This section searches 13 crystals that contain oxygen for an elastic constant C44 of 38 GPa, with a tolerance of 4 GPa. The elastic constant C44 is calculated for each candidate in turn, with WC in SIESTA 5.4.2.

For each candidate, the volume per atom is already known from earlier calculations:

| candidate | structure | volume per atom (Å³) |
|---|---|---|
| ScAlO3 | R-3 | 10.1 |
| Mg3Pb2As2O2 | I4/mmm | 18.6 |
| SnO2 | P4_2/mnm | 12.4 |
| BaLi2O2 | I4_1/amd | 15.8 |
| HfO2 | rutile | 12.4 |
| BaSnO3 | cubic perovskite | 14.4 |
| ZnCdO2 | P-4m2 | 14.0 |
| HfO2 | P4_2/mnm | 12.4 |
| Y2AuO4 | I4/mmm | 13.4 |
| Mg3SO2 | P-3m1 | 12.1 |
| Pb2SO | R-3m | 21.3 |
| BaAu2O2 | I4_1/amd | 18.6 |
| MgZnO2 | P-4m2 | 12.0 |

Earlier results for crystals that contain oxygen show that those with a larger volume per atom mostly have a lower elastic constant C44. This guides the choice of the next candidate.

The search starts with MgZnO2, whose elastic constant C44 comes out as 65 GPa.

Too high, so BaSnO3 is tried next, with a larger volume per atom of 14.4 Å³. Its result is 96 GPa.

The result for BaSnO3 moved away from the target, against the rule of thumb, so the volume per atom is not all that counts. The search continues. To bring the value down, a crystal with a larger volume per atom is chosen: Mg3Pb2As2O2, at 18.6 Å³. It gives 40 GPa.

This is the crystal the search was looking for, found after three runs.